We want to find the biaxial strain in the (001) plane that brings the density of Mg2ScTa (Pmm2) to 5.423 g/cm³, with a tolerance of 0.010 g/cm³, using MACE-MPA-0 calculations in MACE 0.3.16. The setting cannot be varied freely here, because results can be obtained at -2, -1, 0, +1 and +2 % and at no other values.

The first run, at 0 %, gives 5.537 g/cm³.

So far the value is too high. Since stretching a crystal usually lowers its density, the next setting should lie on the side that corrects this, and we therefore try +2 %, which gives 5.428 g/cm³.

This falls within the tolerance, and with it the search ends after two runs in all.